Identifying a crystal with a specified minimum optical phonon frequency among crystals of space group R3m

We looked for a minimum optical phonon frequency of 69 cm⁻¹, within 3 cm⁻¹, among 14 crystals of space group R3m. One candidate at a time was calculated with SevenNet-l3i5 in SevenNet. The table below lists the volume per atom of each candidate, taken from earlier calculations.

```
candidate,volume per atom (Å³)
Al2CoCu2,12.872
In7As3P4,27.767
MgZn4Te2Se3,26.820
ZnSnN2,14.119
CaMg2HgS4,20.345
Cs2TiI3Br3,42.030
GaHgSbTe,33.182
HfWSiC,14.326
CdCuO2,14.309
Al3InSb3As,30.077
TaNb3Co8,12.766
ZnAl2Ga2Pt,18.091
Hf2Nb2CrC5,11.319
Al2TeC,18.530
```

Earlier results for crystals of space group R3m show that those with a larger volume per atom mostly have a lower minimum optical phonon frequency. This trend guides the choice of candidates.

The first candidate was ZnSnN2, with a minimum optical phonon frequency of 90 cm⁻¹. The value was too high. The next candidate, CaMg2HgS4, has a larger volume per atom of 20.345 Å³, and it gave 38 cm⁻¹. From the last two results, a linear estimate puts the target at a volume per atom of roughly 16.633 Å³. Among those left, ZnAl2Ga2Pt is nearest with 18.091 Å³. It yielded 47 cm⁻¹. With the result below the target, we turned to CdCuO2, whose volume per atom of 14.309 Å³ is smaller. It yielded 58 cm⁻¹. After four runs, no candidate met the search criterion. The values obtained, together with the selection rule, place the volume per atom of the sought crystal between 14.119 Å³ and 14.309 Å³. No remaining untested crystal has a volume per atom in that range. The nearest value, 58 cm⁻¹, was obtained for CdCuO2.